Screening of films that contain gallium for a chosen ionisation energy

Calculations with PW91 (SIESTA 5.4.2) were run on one candidate after the other to find which of 15 films that contain gallium has an ionisation energy of 5.080 eV, with a tolerance of 0.040 eV. All crystal structures were relaxed beforehand with PBEsol.

From earlier calculations, the band gap is already known for every candidate. These values are collected below.

| candidate | crystal structure | film | band gap (eV) |
|---|---|---|---|
| AlGa2P2N(100) | Imm2 | 5.4 Å | 0.172 |
| Al3Ga2Sb5(100) | C2 | 9.7 Å | 0.539 |
| Y2ScGaN4(010) | Cm | 8.1 Å | 0.626 |
| Al2GaAs3(100) | Imm2 | 4.0 Å | 1.858 |
| Ga2In2As3P(010) | Cm | 6.2 Å | 0.385 |
| Ga3SbAs2(100) | C2 | 6.2 Å | 0.266 |
| GaIn4Sb5(100) | Imm2 | 6.8 Å | 0.196 |
| GaAs(110) | zinc blende | 6.0 Å | 0.265 |
| Al2GaIn2As5(010) | Cm | 8.3 Å | 1.211 |
| Al5Ga2N7(110) | – | 11 Å, Ga at the surface | 2.492 |
| GaIn2SbAs2(11-20) | P3m1 | 4.3 Å | 1.477 |
| Ga2AsN(11-20) | P3m1 | 5.4 Å | 0.609 |
| GaInN2(010) | Pmc2_1 | 5.8 Å | 1.034 |
| AlGa2AsP2(11-20) | P3m1 | 5.9 Å | 0.361 |
| AlGaS3(010) | C2/m | 3.6 Å | 1.532 |

The choice of candidates was guided by earlier results for films that contain gallium, in which those with a larger band gap mostly show a higher ionisation energy.

For AlGa2P2N(100), the first candidate, the result is 4.871 eV. Below target. Next is Ga2In2As3P(010), chosen for its larger band gap (0.385 eV), with the result 5.006 eV. A linear estimate from the last two results places the target near a band gap of 0.502 eV, so Al3Ga2Sb5(100), at 0.539 eV the closest among those left, is calculated next. It yields 4.484 eV. With Al3Ga2Sb5(100), the result departs from the target instead of approaching it, so the band gap cannot be the only factor. Since the value falls short, a candidate with a larger band gap comes next. That is Al2GaIn2As5(010) (1.211 eV), which gives 5.099 eV. This matches 5.080 eV within the tolerance, and the search ends with this crystal.